The task is to find the pressure at which TiFe (CsCl type) has a Drude plasma energy of 3.71 eV, to within 0.02 eV. The Drude plasma energy is calculated with PBE in GPAW. Runs are possible at 0, 2, 4 and 8 GPa and at no other setting.

We start at 0 GPa. The result is 3.55 eV. Next comes 4 GPa, which gives 3.66 eV. It is chosen because the first run, made at the extreme setting, gave a value that was too low, so only settings on the opposite side are left to try. The result improved without reaching the target. Continuing in the same direction to 8 GPa yields 3.78 eV. Between the neighbouring settings 4 GPa and 8 GPa the result passes the target of 3.71 eV, but neither of them lands within the tolerance. Of the two, 4 GPa comes closest, giving 3.66 eV. Drawing a straight line between the two results, the target would be reached at about 5.7 GPa.